## Search for a target volume per atom among crystals of space group Cm

To identify which of 13 crystals of space group Cm has a volume per atom of 14.4 Å³ within 0.6 Å³, we compute the volume per atom of individual candidates sequentially with MACE-MPA-0 in MACE 0.3.16.

Known values of mean atomic mass for the candidates are given below.

```
candidate   mean atomic mass (u)
SiGe7Sn2                      77
Nb3VN5                        44
ZrSi2SnSO7                    34
ScAl4InN6                     29
Cs4Si2AsP3                    76
MgZn4O5                       37
Al3Ga3PN5                     33
LuAl2GaO6                     39
Ga2InN3                       49
NaLaZr2O6                     44
Lu2NbAlO7                     53
Mg3HgO4                       42
YGa3N4                        44
```

For crystals of space group Cm, prior data suggest that the mean atomic mass and the volume per atom rise together: a higher mean atomic mass mostly coincides with a larger volume per atom. This relation is used to guide the search.

For the first candidate, Al3Ga3PN5, the calculation yields 12.7 Å³.

The value lies below the target. The next candidate, MgZn4O5, has a higher mean atomic mass of 37 u and gives 12.4 Å³.

The result for MgZn4O5 moved away from the target, contrary to the rule of thumb, indicating that the mean atomic mass is not the only factor. The search continues. With the result too low, Mg3HgO4 is selected for its higher mean atomic mass (42 u). Its calculated value is 13.5 Å³.

The result being too low, the search proceeds to Nb3VN5, whose mean atomic mass of 44 u is higher. It returns 10.9 Å³.

Contrary to the rule of thumb, Nb3VN5 moved the result away from the target. Evidently the mean atomic mass does not account for everything, and the search goes on. With the result too low, Lu2NbAlO7 is selected for its higher mean atomic mass (53 u). Its calculated value is 14.4 Å³.

With this result, the desired crystal has been found after five runs in total.